Picking a crystal by density from among crystals of space group P4/nmm

Among 11 crystals of space group P4/nmm, we are looking for one with a density of 10.640 g/cm³, within 0.200 g/cm³. We compute the density for one crystal after another, using PBEsol in Quantum ESPRESSO. For every candidate we already know the mean atomic mass, listed below.

```
candidate	mean atomic mass (u)
TiCu	56
LaOF	58
LaIr2Si2	116
LaFeAsO	71
NaGaSi	40
TiAu	122
NiCu	61
TiRu	74
CuAg	86
HfTiH4	38
ZnPbO2	76
```

For crystals of space group P4/nmm, earlier results suggest that a higher mean atomic mass mostly goes with a higher density. That tells us which candidate to try.

First up is LaOF, with a density of 6.175 g/cm³. As the result falls short of the target, LaIr2Si2, with a higher mean atomic mass of 116 u, is calculated next and gives 11.136 g/cm³. The result exceeds the target, so a lower mean atomic mass is needed. CuAg has 86 u and gives 10.164 g/cm³. Here is where the search stops. The rule that guided us, together with everything computed so far, puts the mean atomic mass we need somewhere between 86 u and 116 u, and none of the remaining candidates lies in that range. The nearest result came from CuAg, with 10.164 g/cm³, compared with the target of 10.640 g/cm³.